For a set of 12 crystals of space group Amm2, the task is to find one with a mean nearest-neighbour distance of 2.704 Å, within 0.030 Å. Candidates are calculated one by one with PET-OMat-S in UPET.

Below, the table lists the mean atomic mass of each candidate, which is already known.

| candidate | mean atomic mass (u) |
|---|---|
| La2AuPt3Sn4 | 153.5 |
| Ba2NbFeO6 | 51.9 |
| Ta2V3CN4 | 58.3 |
| RhRu11 | 101.2 |
| Pd4Pt2Ge3 | 114.9 |
| VMnC2 | 32.5 |
| Co5RhMo2 | 73.7 |
| Ni5IrWMo | 95.7 |
| Al3BP4 | 27.0 |
| Al3GaSb4 | 79.7 |
| CuAg11Sn4 | 107.8 |
| Pd2Ir3RuSi3 | 108.3 |

For crystals of space group Amm2, earlier results show that a higher mean atomic mass mostly goes with a larger mean nearest-neighbour distance, and the choice of candidates followed this trend.

The first calculation, for CuAg11Sn4, gives 2.929 Å. The result is above the target, so we choose a crystal with a lower mean atomic mass, namely Al3GaSb4 (79.7 u). It gives 2.695 Å. This crystal meets the target within the tolerance, which ended the search after two runs.